A band gap of 3.7 eV, within 0.2 eV, is the target for a search among 9 crystals of space group Pm-3m. The calculations use r2SCAN+D4 in the unnamed plane-wave code, one candidate after another. The volume per atom of each candidate is known from earlier calculations and is listed below.

```
candidate,volume per atom (Å³)
ThB6,9.8
Sr3CaO4,16.3
Na3SI,29.2
SrCa3O4,14.6
Na3LiF4,11.2
Cs3SF,35.6
NaLi3F4,9.2
Cs3TeF,39.5
NaLi3H4,9.6
```

For crystals of space group Pm-3m, earlier results link a larger volume per atom to a smaller band gap in most cases. The choice of the next candidate follows this trend.

1. The calculation for NaLi3H4 comes first and yields 4.1 eV.
2. Since the value lies above the target, Na3LiF4 is chosen next for its larger volume per atom of 11.2 Å³. It yields 7.7 eV.
3. For Na3LiF4, the result moved the wrong way. The volume per atom is therefore not the only guide. To lower the result, a crystal with a larger volume per atom is taken: Na3SI (29.2 Å³). Its result is 3.2 eV.
4. Too low, so the search moves to a smaller volume per atom. The choice is Sr3CaO4, with 16.3 Å³, which gives 3.8 eV.

Its result meets the target of 3.7 eV within the tolerance, and the search among the crystals ends.